The band gap of SrC2 (I4/mmm) is to be brought to 2.044 eV, within 0.006 eV, by varying the strain along [110] under uniaxial stress. Each run is an r2SCAN calculation in GPAW. Runs are possible only at the following settings: -2, -1, 0, +1 and +2 %.

The first run, at 0 %, gives 1.998 eV. Too low. With one run the direction is unknown, so a second run is made at -1 %. It gives 1.966 eV. The last two runs give a linear estimate of about +1.4 %. At +1 %, the nearest available setting, the result is 2.027 eV. A linear estimate from the last two runs gives about +1.6 %. The next run uses the nearest setting, +2 %, and gives 2.056 eV. Neither +1 % nor +2 %, which are neighbours, gives a result within the tolerance of the target, although 2.044 eV lies between their results. The best is +2 % at 2.056 eV. Interpolating linearly gives about +1.6 % for the target.